### Screening crystals that contain indium for a target effective electron mass

The aim is to find, among 12 crystals that contain indium, a crystal whose effective electron mass is 0.09 mₑ, to within 0.02 mₑ. Candidates are calculated one after the other using r2SCAN in VASP.

Here are the candidates together with their band gap, as found in earlier calculations.

| candidate | structure | band gap (eV) |
|---|---|---|
| Al2GaIn5Sb2P6 | Fmm2 | 0.73 |
| GaInH6N2F6 | Cm | 5.59 |
| Al3InBP5 | Cm | 1.16 |
| Al2GaInN4 | P-6m2 | 1.84 |
| MgInBiH6 | P3m1 | 0.69 |
| InAlN2 | Pmc2_1 | 1.80 |
| ScAlGa2In4O12 | P1 | 2.28 |
| AlIn4As5 | R3m | 0.41 |
| Al3GaIn6P10 | C2 | 1.66 |
| Al2Ga3InN6 | Pm | 1.89 |
| AlIn5As2P4 | Pmm2 | 1.00 |
| AlGaInSb3 | Cc | 0.75 |

Earlier results for crystals that contain indium show that those with a larger band gap mostly have a larger effective electron mass, which helps guide the choice. Starting with GaInH6N2F6, the calculation gives 0.55 mₑ. To bring the value down, a crystal with a smaller band gap is needed. Al2Ga3InN6, with a band gap of 1.89 eV, gives 0.20 mₑ. From a straight line through the last two points, the target corresponds to a band gap of roughly 0.73 eV. Among the remaining crystals, Al2GaIn5Sb2P6 with 0.73 eV comes closest. It gives 0.10 mₑ. That is close enough to 0.09 mₑ, which makes this the crystal the search was after.